## Search over biaxial strain in the (0001) plane for a target density of TiMoN2 (P3m1)

It is to be determined at which biaxial strain in the (0001) plane the density of TiMoN2 (P3m1) is 7.249 g/cm³, with a tolerance of 0.030 g/cm³. PBE calculations in VASP are used for this. Calculations can be carried out only at the following settings: -1.2, 0, +1.2 and +2.4 %.

A first run was made at 0 %, giving 7.172 g/cm³. The result so far is too low. Given that stretching a crystal usually lowers its density, the appropriate next setting is -1.2 %, and the value obtained with it is 7.297 g/cm³. The target of 7.249 g/cm³ lies between the results for -1.2 % and 0 %, which are neighbouring settings, but neither result is within the tolerance. The closest result, 7.297 g/cm³, is obtained with -1.2 %. A straight line between the two results reaches the target at about -0.7 %.